Which of the crystals that contain tin reaches the wanted maximum lasting d-shell moment

Target: a maximum lasting d-shell moment of 2.57 μB ± 0.10 μB, among 12 crystals that contain tin. Each maximum lasting d-shell moment is calculated individually with PBEsol+DMFT in w2dynamics. The crystal structures were relaxed beforehand with r2SCAN. DMFT describes the paramagnet at 600 K. Previous calculations provide the maximum instantaneous d-shell moment of every candidate, as listed below.

| candidate | structure | max. instantaneous moment of a d shell (μB) |
|---|---|---|
| Ni4AgSn2Sb | I4/mmm | 0.9 |
| TiSnBr6 | Fm-3m | 1.3 |
| MnCo2Sn | Heusler | 3.7 |
| InNi3Sn2 | P6/mmm | 1.0 |
| RhSn | P2_13 | 1.1 |
| Pd3Sn | Cu3Au type | 0.7 |
| Fe2CoSn | F-43m | 2.8 |
| NiPdSn4 | P4/mmm | 1.0 |
| Ti3SnC | Pm-3m | 1.6 |
| Ga4Co6Ge3Sn | C2 | 1.4 |
| MnNi6Sn | Fm-3m | 3.8 |
| NiCuAgSn | Pmmm | 0.9 |

In earlier results for crystals that contain tin, the maximum lasting d-shell moment is mostly larger where the maximum instantaneous d-shell moment is larger. The search relies on this within these crystals.

Starting with MnNi6Sn, we obtain a maximum lasting d-shell moment of 3.69 μB. Above the target, so the search turns to a smaller maximum instantaneous d-shell moment. Fe2CoSn, at 2.8 μB, yields 2.56 μB. The search therefore ends here, with this crystal as the one sought.